The mean nearest-neighbour distance of GeSn3 (P-4m2) is calculated at several values of biaxial strain in the (001) plane with PW91 in VASP, until it reaches 2.753 Å to within 0.001 Å. The settings open to calculation are limited to -2.4, -1.6, -0.8 and 0 %.

The initial calculation, at 0 %, returns 2.762 Å. At this stage the result is too high. It is known that stretching a crystal usually moves its atoms apart, so the search moved to −1.6 %, which gave 2.745 Å.

A straight line through the last two runs reaches the target at about −0.85 %. The nearest available setting is −0.8 %, which gives 2.754 Å. The result is within the tolerance, and no further runs are needed.

The table below gives every run, in chronological order.

| strain (%) | mean nearest-neighbour distance (Å) |
|---|---|
| 0 | 2.762 |
| −1.6 | 2.745 |
| −0.8 | 2.754 |